This search covered 8 crystals that contain bismuth and sought a Young's modulus of 120 GPa, within 5 GPa. Each candidate was calculated individually with PBEsol using GPAW.

The following table lists the candidates together with their mean nearest-neighbour distance, taken from earlier calculations.

```
candidate             mean nearest-neighbour distance (Å)
Li4Mg4BiAs3 (P-43m)                                  2.71
BaLiBi (P6_3/mmc)                                    3.14
Cs3Bi (Fm-3m)                                        3.98
B3BiSbAs (P3m1)                                      2.17
AuPd2Bi (Heusler)                                    2.85
Ba2YBiO6 (Fm-3m)                                     2.29
YNiBi (half-Heusler)                                 2.76
AgBi2S3Br (P2_1/m)                                   2.72
```

Earlier results for crystals that contain bismuth showed that those with a larger mean nearest-neighbour distance mostly had a lower Young's modulus. This trend guided the choice of candidates. The first candidate was B3BiSbAs, with a calculated Young's modulus of 202 GPa. The result exceeded the target, so a candidate with a larger mean nearest-neighbour distance was calculated next. For YNiBi, with 2.76 Å, the result was 140 GPa. A straight line through the last two results placed the target at a mean nearest-neighbour distance of about 2.95 Å. Of the remaining candidates, AuPd2Bi came closest, with 2.85 Å, and gave 73 GPa. The interval from 2.76 Å to 2.85 Å in mean nearest-neighbour distance was indicated by the results and the search rule as the location of the wanted crystal. No untried candidate lay within it, so the search was closed. The closest computed value was that of YNiBi, 140 GPa.